## A crystal with the wanted effective hole mass, picked from crystals that contain nitrogen

Task: among 13 crystals that contain nitrogen, find one with an effective hole mass of 1.782 mₑ to within 0.060 mₑ. Candidates are calculated one after another with PBE in CP2K. All geometries had been relaxed with PBEsol before this step. Earlier calculations give the band gap for all candidates, collected in this table.

\begin{tabular}{lrr}
\hline
candidate & structure & band gap (eV) \\
\hline
ScGa4In3N8 & P1 & 1.1 \\
Y6ScGaN8 & P2/m & 0.3 \\
Y2ScInN4 & Cm & 1.0 \\
Sc5InN6 & P-3m1 & 0.3 \\
Al2GaN3 & I4/mmm & 2.6 \\
Li4ScNbN4 & P2/m & 1.0 \\
Sc2AlInN4 & R3m & 1.0 \\
TiSnN2 & Ima2 & 1.0 \\
Hf2AgN3 & R-3m & 1.7 \\
Sc5AlN6 & Cm & 0.7 \\
ScN & P6\_3/mmc & 0.4 \\
Sc5GaN6 & P-6m2 & 1.0 \\
Y3AlIn2N6 & P3m1 & 1.1 \\
\hline
\end{tabular}

The choice is guided by earlier results for crystals that contain nitrogen, where a larger band gap mostly came with a larger effective hole mass.

1. Run 1 is Li4ScNbN4, and the effective hole mass comes out as 0.490 mₑ.
2. Below target. Next is Hf2AgN3, with a larger band gap (1.7 eV). Result: 1.796 mₑ.

That matches 1.782 mₑ within the tolerance, so this is our crystal.